# Control of the maximum zone-centre phonon frequency without LO shift of Ti3AlN (Pm-3m) through the pressure

At what pressure does the maximum zone-centre phonon frequency without LO shift of Ti3AlN (Pm-3m) come to 671.69 cm⁻¹, within 2.00 cm⁻¹? Calculations with PBEsol+U in Quantum ESPRESSO 7.5 provide the answer. Only a fixed set of settings could be run, namely 0, 1.5, 3 and 6 GPa.

At 3 GPa, the first calculation yielded 650.74 cm⁻¹.

The result lay below the target, and with only one run the direction was unclear. A run at 6 GPa gave 670.89 cm⁻¹.

This falls within the tolerance, and the search was complete.